For Zr3HfO8 (Pmm2), the volume per atom is to be brought to 11.391 Å³, within 0.010 Å³, by choice of strain along [001] under uniaxial stress. Each run is a calculation with r2SCAN in VASP. Runs can be carried out at 0, +1, +2 and +3 % and at no other setting.

The search begins at 0 %, where the value is 11.213 Å³. The last result is too low, and stretching a crystal usually gives it more volume. Accordingly, +1 % is tried next. It yields 11.301 Å³. Fitting a straight line to the last two runs gives roughly +2.0 %. The closest setting is +2 %, where the value is 11.391 Å³. The result lies within the tolerance, and the search stops here, after three runs.